### Determination of the biaxial strain in the (001) plane at which SnPbO2 (P4mm) attains a target band gap

The question addressed was at which biaxial strain in the (001) plane the band gap of SnPbO2 (P4mm) attains 1.01 eV, within 0.02 eV. It was answered by r2SCAN+rVV10 calculations performed with VASP 6.6.1. Only the settings 0, +1.2, +2.4 and +3.6 % can be used for the runs.

The starting point was 0 %, for which 0.69 eV was found. A value below the target was obtained in the first run, which used a setting at one end of the range. The search is therefore continued on the one remaining side, with +2.4 %. The result is 1.00 eV. The target of 1.01 eV is thus met within the tolerance, and the search is ended after two runs.